Finding the strain along [1-100] under uniaxial stress at which NiPtTe2 (P-3m1) reaches a target transverse strain

For NiPtTe2 (P-3m1), which strain along [1-100] under uniaxial stress brings the transverse strain to -0.56 %, within 0.06 %? We calculate it with PBE, using VASP. Any run has to use one of -1.5, -0.75, +0.75 and +1.5 %. Settings in between are not available.

Run one, at -1.5 %: 0.62 %.

The value so far is too high. Since a crystal that is stretched in one direction usually shrinks across it, the next setting to try is +0.75 %, and it gives -0.30 %.

A straight line through the last two runs reaches the target at about +1.39 %. The nearest available setting is +1.5 %, and it gives -0.59 %.

This is close enough to -0.56 %, within the tolerance. The search ends after three runs.